**Finding the isotropic strain that gives BP (zinc blende) a wanted minimum direct gap**

The aim is to find the isotropic strain at which BP (zinc blende) has a minimum direct gap of 3.44 eV, to within 0.01 eV. Runs are made with PBE in the unnamed plane-wave code. The calculations are limited to -3, -2.5, -2, -1.5, -1, -0.5, 0, +0.5, +1, +1.5, +2, +2.5 and +3 %, and no other settings are possible.

We start at +2.5 % and obtain 3.30 eV. The result lies below the target. To find the direction, a second point is calculated at +3 %. It gives 3.28 eV.

The linear estimate from the last two runs is about -1.00 %. The nearest setting that can be used is -1 %. It gives 3.44 eV. With this, the target 3.44 eV is met within the tolerance. The search is complete.